Suppose we need the Fermi velocity of Nb (bcc) to be 6.10 ×10⁵ m/s, within 0.02 ×10⁵ m/s. We find the pressure that achieves this by calculating with PBEsol in VASP at one setting after another. Runs were not possible at arbitrary settings. We could use 0, 4, 8 and 16 GPa and no others.

To start, we try 0 GPa, which gives 5.72 ×10⁵ m/s. With the starting setting at one extreme and its result too low, the remaining options all lay in one direction. Following that direction, 8 GPa was run next and gave 5.92 ×10⁵ m/s.

From a linear estimate based on the last two runs, about 15.2 GPa should reach the target. The closest setting available is 16 GPa, giving 6.09 ×10⁵ m/s. This meets the target within the tolerance, and the search stops here. All together, three runs were made.